I wanted to find which of 11 crystals of space group P-6m2 has an elastic constant C12 of 141.0 GPa, within 5.0 GPa, calculating the elastic constant C12 for one candidate at a time with PET-MAD-S 1.6 in UPET.

Earlier calculations provide the mean nearest-neighbour distance for all candidates. I list them here.

| candidate | mean nearest-neighbour distance (Å) |
|---|---|
| La2HfS2N2 | 2.4850 |
| Ba2Cu2AsP | 2.7581 |
| K2ZnCdP2 | 2.7892 |
| Hf2NbVN4 | 2.1823 |
| Ta2VN3 | 2.1654 |
| La2ZrS2N2 | 2.5040 |
| La2TiS2N2 | 2.4239 |
| Ba2Na2CS | 2.8277 |
| ZrHfMo2N4 | 2.2041 |
| NbW4MoC6 | 2.2019 |
| Ba2Hf2P3F3 | 2.5481 |

Earlier results for crystals of space group P-6m2 show that those with a larger mean nearest-neighbour distance mostly have a lower elastic constant C12. I use this to guide the choice.

I started with Ta2VN3 and obtained 154.0 GPa.

Since the value exceeds the target, I took ZrHfMo2N4, whose mean nearest-neighbour distance is larger at 2.2041 Å. The result was 144.3 GPa.

This is the crystal the search was meant to find, and no further candidates need checking.